A search was made among 14 crystals of three elements for a refractive index of 2.15, within 0.04, with each candidate calculated in turn using PBE in VASP. For each candidate, the band gap obtained in earlier calculations is listed in the table that follows.

| candidate | structure | band gap (eV) |
|---|---|---|
| Zn2CdS3 | Imm2 | 1.5 |
| SiP2O7 | P6_3/m | 5.8 |
| Cs3Sb2I9 | P-3m1 | 1.6 |
| NaNO2 | Imm2 | 2.5 |
| GeCO4 | F-43m | 3.2 |
| KYF4 | R-3m | 7.1 |
| HfTiO4 | I-4m2 | 2.2 |
| SrMgCl4 | R-3m | 3.8 |
| CsTlBr2 | P-3m1 | 3.1 |
| NaNO3 | R32 | 2.8 |
| ScAlN2 | P-4m2 | 2.2 |
| ScClO | P4/nmm | 4.1 |
| Al3InN4 | P-43m | 2.4 |
| CsCu3S2 | P-3m1 | 1.8 |

Earlier work on crystals of three elements had shown a general tendency for a larger band gap to accompany a lower refractive index, and the search followed this tendency. The first candidate was NaNO3, whose refractive index came out as 1.48. Being too low, the result led to the choice of Zn2CdS3, a crystal with a smaller band gap of 1.5 eV, which yielded 2.46. A straight line through the last two results put the target at a band gap of about 1.9 eV. Of the candidates left, CsCu3S2 came nearest, at 1.8 eV, and it gave 2.17. This crystal satisfied the requirement of 2.15, and the search closed after three runs.